The task is to find the biaxial strain in the (001) plane at which AlGaO3 (Cm) has a mean nearest-neighbour distance of 1.838 Å, within 0.001 Å. The runs use PBEsol in VASP. Only the following settings are available: -2, -1, 0, +1 and +2 %.

A first calculation at 0 % yields 1.827 Å.

Because stretching a crystal usually moves its atoms apart and the current value is too low, the next setting to try is +2 %. This yields 1.837 Å. The value 1.837 Å at +2 % is within tolerance. The search ends after two runs.